Tersoff calculations in LAMMPS are used to find the biaxial strain in the (111) plane at which Si5Ge3 (P-43m) has a mean nearest-neighbour distance of 2.358 Å, to within 0.002 Å. Only the settings -2.4, -1.2, 0, +1.2 and +2.4 % are open for runs.

The first run, at 0 %, gives 2.375 Å. The last result is too high, and stretching a crystal usually moves its atoms apart. The next run therefore uses −2.4 % and gives 2.344 Å. The last two points put the target near −1.3 % on a straight line. Run at −1.2 %, the nearest available, gives 2.359 Å. This meets the target within the tolerance, and no further runs are needed.

The runs described so far, in the order they were made:

```
strain (%)	mean nearest-neighbour distance (Å)
0	2.375
-2.4	2.344
-1.2	2.359
```